Using HSE03 in the unnamed code, the minimum direct gap is calculated candidate by candidate until one of the 8 crystals that contain magnesium comes within 0.10 eV of 2.04 eV. The geometries come from an earlier relaxation with r2SCAN. Already available for all candidates is the mean atomic mass, given in this table.

| candidate | mean atomic mass (u) |
|---|---|
| Sr2MgTeO6 (P4/mmm) | 42 |
| MgCd2Se3 (Cmc2_1) | 81 |
| MgHfAl2O6 (P-3m1) | 35 |
| SrMg2AsP (P4mm) | 48 |
| Mg2ZnCdO4 (P4/mmm) | 36 |
| Mg3Al2SnO8 (Cm) | 27 |
| MgSc2HfO6 (P-3m1) | 39 |
| MgHfIn2O6 (P-3m1) | 53 |

Earlier results for crystals that contain magnesium show that those with a higher mean atomic mass mostly have a smaller minimum direct gap. This guides the choice of candidates. Starting with MgSc2HfO6, the calculation gives 4.81 eV. The result exceeds the target. Moving to a higher mean atomic mass, the next candidate is MgCd2Se3 (81 u), which gives 2.00 eV. Here the search is complete. This is the crystal that matches 2.04 eV.